**Finding the biaxial strain in the (0001) plane that gives ZnO (wurtzite) the wanted in-plane stress**

The goal is an in-plane stress of -1.047 GPa for ZnO (wurtzite), with a tolerance of 0.200 GPa, and the setting we vary is the biaxial strain in the (0001) plane. Each run is a PET-MAD-S 1.6 calculation in UPET. The set of possible runs is limited to -1, -0.5, +0.5 and +1 %.

So first we try +0.5 %. That gives 1.109 GPa. The value so far is too high. We know that more stretching needs more tensile stress, so the next setting should lie on the side that corrects this. That points to -0.5 %, which gives -1.124 GPa. So the result falls within the tolerance, and the search is finished after two runs.